For TiO2 (P2_1/c), the pressure is sought that gives a change in volume per atom of -6.511 %, with a tolerance of 0.400 %. All runs use PBEsol in the unnamed code. No setting other than 4, 8, 12 and 16 GPa can be used in the runs.

First setting: 12 GPa. Result: -5.672 %.

With the result above the target and only one point available, a probe at 16 GPa follows and yields -7.424 %.

The target of -6.511 % falls between the results for 12 GPa and 16 GPa, which are neighbouring settings, and no available setting lies between them. Both results miss the tolerance. The better of the two is 12 GPa, with -5.672 %, and a straight-line estimate puts the target at about 13.9 GPa.